Target: a strain normal to the plane of 0.55 % for BaSrBi (I4/mmm), within 0.10 %. I vary the biaxial strain in the (001) plane and calculate with PBEsol, using Quantum ESPRESSO 7.5. Runs are possible at -2, -1, +1 and +2 % only.

I start at +2 %. It gives -0.94 %. Current result: too low. Because a crystal that is stretched in a plane usually gets thinner across it, the next setting is -1 %. It gives 0.54 %. That meets the target of 0.55 %, and I end the search.